The question now is at which biaxial strain in its plane the minimum optical phonon frequency of WS2 (single layer) reaches 304 cm⁻¹, to within 1 cm⁻¹. I answer it with GFN1-xTB calculations in tblite 0.8.0. Keep in mind that the only settings I am able to compute are -2, -1, 0, +1 and +2 %.

My first calculation is at -1 %. It gives 312 cm⁻¹. So far the result is too high, but one point alone does not show the direction. At +1 % I obtain 305 cm⁻¹. This is near enough to 304 cm⁻¹, and the search is finished.